**Finding the biaxial strain in the (010) plane that gives Si2GeSnO8 (Pm) a chosen band gap**

We want the band gap of Si2GeSnO8 (Pm) to come to 3.694 eV, give or take 0.030 eV, by changing the biaxial strain in the (010) plane. Each run is a calculation with HSE06@PBE in GPAW 26.7.0. The crystal structures used here had been relaxed beforehand with PBE. Only the following settings are available for runs: -2, -1, 0, +1 and +2 %.

We begin at 0 % and obtain 3.841 eV. This is too high, and one run cannot tell us which way to go. A second run at +2 % gives 3.597 eV.

The linear estimate from the last two runs is about +1.2 %. The nearest setting we can use is +1 %, and it yields 3.708 eV. That is within the tolerance, and the search is complete.

The following table gathers each run mentioned above, arranged in the order in which it was made.

| strain (%) | band gap (eV) |
|---|---|
| 0 | 3.841 |
| 2 | 3.597 |
| 1 | 3.708 |